This search looks for the pressure that brings the lattice parameter a of BaSe (rock salt) to 6.5418 Å, to within 0.0100 Å, using TPSS calculations in VASP. Runs are available only at the following settings: 0, 1, 2 and 4 GPa.

Starting at 4 GPa, the run returns 6.4554 Å. The current value is too low. Since pressure usually shortens the lattice parameters, the next run uses 2 GPa, which gives 6.5425 Å. With this result inside the tolerance, the workflow finishes after two runs. An interpolation between the runs puts the exact target of 6.5418 Å near 2.02 GPa.